### Controlling the band gap of MgSiO3 (C2/m) through the biaxial strain in the (001) plane

Calculations with PBEsol in VASP were used to establish the biaxial strain in the (001) plane at which MgSiO3 (C2/m) attained a band gap of 4.10 eV, with a tolerance of 0.03 eV. The grid of settings comprised 0, +1.5, +3 and +4.5 % only.

A first calculation was made at 0 % and gave 4.49 eV. A value that was too high came from the first run, which used an extreme setting. The remaining settings all lay on one side, so +1.5 % was taken next, with a result of 4.28 eV. According to a linear estimate based on the last two runs, the target lay at about +2.8 %. The next run was therefore made at +3 %, giving 4.08 eV. This agreed with the target of 4.10 eV within the tolerance, and no more runs were needed after three runs.